Using MACE-MPA-0 in MACE 0.3.16, we look for the biaxial strain in the (001) plane that brings the mean nearest-neighbour distance of Ti4VCN4 (Immm) to 2.0868 Å, within 0.0020 Å. We can run calculations at -1.6, -0.8, 0, +0.8 and +1.6 % and at no other settings.

A first calculation at 0 % yields 2.0926 Å. The value so far is too high. Since stretching a crystal usually moves its atoms apart, the next run moves to -0.8 %, which gives 2.0856 Å. That is close enough to the target of 2.0868 Å, and the search stops after two runs. Interpolated between the runs, the setting for exactly 2.0868 Å is about -0.663 %.